### The biaxial strain in the (0001) plane required for a chosen density in In2AuSn2Sb (R3m)

In this exercise, the biaxial strain in the (0001) plane is varied until the density of In2AuSn2Sb (R3m) equals 7.989 g/cm³ within 0.010 g/cm³. The values are calculated with PBEsol using VASP. Runs may be carried out at -1.2, 0, +1.2 and +2.4 %, and at no other settings.

We begin at 0 %, which yields 8.071 g/cm³.

As the value found so far is too high and stretching a crystal usually lowers its density, the search continues with +2.4 %. The result at this setting is 7.923 g/cm³.

A linear estimate from the last two results places the target near +1.3 %. We therefore run at +1.2 %, the nearest setting available, and obtain 7.991 g/cm³.

The result therefore meets the target within the tolerance. In total, three runs were needed.